# On the biaxial strain in the (0001) plane required for a given minimum direct gap of ZnSiN2 (P3m1)

The aim is to find the biaxial strain in the (0001) plane at which the minimum direct gap of ZnSiN2 (P3m1) equals 1.270 eV, within a tolerance of 0.020 eV. The calculations use G0W0@PBE in ABINIT. These calculations start from structures that had already been relaxed with PBE. The set of settings at which calculations were possible is limited to 0, +0.75, +1.5 and +2.25 %.

The starting point is 0 %, for which the calculation returns 1.552 eV. A value that is too high at an extreme setting leaves only one direction open. Accordingly, +0.75 % was examined next, and it gave 1.455 eV. On a linear estimate from the last two points, the target should be reached at roughly +2.18 %. At +2.25 %, the nearest setting available, the calculation gives 1.221 eV. The target falls between the values found at +0.75 % and +2.25 %. An intermediate setting, +1.5 %, is chosen next and gives 1.345 eV. No setting satisfies the requirement. The target, 1.270 eV, falls between the results obtained with the neighbouring settings +1.5 % and +2.25 %, and neither is within the tolerance. Setting +2.25 % comes nearest, with 1.221 eV. Interpolating linearly between the two gives approximately +1.95 %.